Finding the share of Pd replaced by Au that gives Cu2AgPd3Sn2 (Pm) the wanted density of states near the Fermi level

We looked for the share of Pd replaced by Au at which the density of states near the Fermi level of Cu2AgPd3Sn2 (Pm) comes to 0.318 states/eV per atom, give or take 0.005 states/eV per atom. All runs were done with WC in SIESTA. Runs exist for 0, 33.3, 66.7 and 100 % and for no other settings.

The first run, at 33.3 %, gives 0.352 states/eV per atom. This is too high. A single run can't tell us which way to move, so the next run is at 100 %, giving 0.271 states/eV per atom. A straight line through the last two runs reaches the target at about 61 %. The nearest available setting is 66.7 %, which gives 0.316 states/eV per atom. That counts as a match for the target, and the search ends here after three runs.